Finding the biaxial strain in the (0001) plane that gives Li2ZrN2 (P-3m1) the wanted minimum direct gap

At what biaxial strain in the (0001) plane does the minimum direct gap of Li2ZrN2 (P-3m1) come to 2.494 eV (within 0.010 eV)? To find out, we ran PBEsol calculations in VASP 6.6.1. The available settings are -1.6, -0.8, 0, +0.8 and +1.6 %, and no others can be run.

At 0 %, the first calculation gives 2.360 eV.

That is too low, and from one run we cannot tell which way to go, so the second run is at +1.6 %. It gives 2.493 eV. That lands within the tolerance, so we are done after two runs.